## Matching a set ionisation energy across films that contain chlorine

Candidates are calculated one after another until one has an ionisation energy of 6.864 eV, within 0.060 eV. The pool holds 9 films that contain chlorine. The method is PBEsol in VASP 6.6.1. The following table shows the band gap for each candidate. The values come from earlier calculations.

```
candidate	crystal structure	film	band gap (eV)
K4NaCl5(010)	Immm	9.2 Å	4.937
GaCl2(001)	Pnna	14.2 Å	3.588
In4N3Cl3(010)	Cm	7.6 Å	0.238
Ca2NCl(11-20)	R-3m	7.2 Å	1.285
Na5Br2Cl3(100)	C2/m	4.5 Å	4.655
KNaCl2(110)	–	9 Å, Na at the surface	4.127
LiAg2BrCl2(11-20)	P3m1	7.7 Å	2.136
CaBrCl(110)	P2/m	14.2 Å	4.526
NaCl(001)	rock salt	5.6 Å	5.088
```

The choice of candidate follows a rule for films that contain chlorine. In earlier results, a larger band gap mostly came with a higher ionisation energy.

1. The search starts with KNaCl2(110). The result is 6.315 eV.
2. A result that is too low calls for a larger band gap. The candidate K4NaCl5(010) has 4.937 eV. It yields 6.246 eV.
3. The calculation for K4NaCl5(010) did not bring the target closer. Clearly the band gap does not decide alone. The search continues. A result that is too low calls for a larger band gap. The candidate NaCl(001) has 5.088 eV. It yields 6.827 eV.

This crystal is the one that was looked for.